At which biaxial strain in the (001) plane does the density of Si9Ge (I-4) come to 2.666 g/cm³, within 0.004 g/cm³? Calculations with PBEsol in Quantum ESPRESSO 7.5 answer this. You may choose from -2.4, -1.6, -0.8 and 0 %, and no other settings are possible.

At −1.6 %, the first run gives 2.720 g/cm³. So far the result is too high, and it is known that stretching a crystal usually lowers its density. The search therefore continues with −0.8 % and obtains 2.692 g/cm³.

From a linear estimate based on the last two runs, the target lies near −0.06 %. The closest setting we can use is 0 %, giving 2.667 g/cm³. That is close enough to 2.666 g/cm³ to lie within the tolerance, so the search stops after three runs.